At which biaxial strain in the (110) plane does the minimum direct gap of SiO2 (rutile) come to 6.20 eV, within 0.10 eV? We answer this with HSE06@PBE calculations in GPAW. Before these calculations, we relax the crystal structures with PBEsol. Runs are available at 0, +1.5, +3 and +4.5 % and at no other setting.

The search begins at +1.5 %, which gives 7.01 eV. Too high so far. Lacking a direction from a single run, we calculate at +4.5 % and obtain 5.98 eV. The target lies between the results at +1.5 % and +4.5 %, so we run at +3 %, between them. It gives 6.50 eV. The search ends without a suitable setting. The target of 6.20 eV lies between the results for +3 % and +4.5 %, which are neighbours, but neither falls within the tolerance. The closest is +4.5 %, with 5.98 eV, and a straight line between the two results reaches the target at about +3.9 %.